Which of 9 crystals of space group P-6m2 has a Fermi velocity of 3.50 ×10⁵ m/s within 0.10 ×10⁵ m/s? Fermi velocity is calculated one candidate at a time with SCAN in GPAW 26.7.0. The structures used had been relaxed with PBE.

Already known mean atomic mass per candidate:

```
candidate  mean atomic mass (u)
LiInPCl                      47
InAgPCl                      72
TaNbC2                       74
Nb2SeS                       74
MgPb3                       161
V2SeS                        53
Co2PI                        69
CoBC                         27
Fe2PI                        67
```

Previous results for crystals of space group P-6m2 mostly pair a higher mean atomic mass with a higher Fermi velocity, and candidates are chosen accordingly.

First candidate: MgPb3, 10.97 ×10⁵ m/s.

The result is too high, which points to a lower mean atomic mass. The next candidate is therefore Fe2PI, with a mean atomic mass of 67 u, and it gives 2.26 ×10⁵ m/s.

Below the target, so a higher mean atomic mass is tried next. TaNbC2, at 74 u, gives 3.42 ×10⁵ m/s.

Close enough to 3.50 ×10⁵ m/s, so this is the crystal sought.